### Volume per atom of ZrTiN2 (P4/mmm) as a function of biaxial strain in the (100) plane, and where it meets the target

For ZrTiN2 (P4/mmm), the aim is to find the biaxial strain in the (100) plane at which the volume per atom becomes 11.024 Å³, within 0.020 Å³. This was done with PBE, using VASP 6.6.1. I should say that runs are possible at 0, +0.75, +1.5 and +2.25 % and at nothing in between.

The first run was at +0.75 %, with a result of 11.131 Å³.

Up to now the value is too high. It is known that stretching a crystal usually gives it more volume. Following that, the search moves on to 0 %, where the result is 11.018 Å³.

That meets the target within the tolerance, so there was no need to go further. In all, the search used two runs.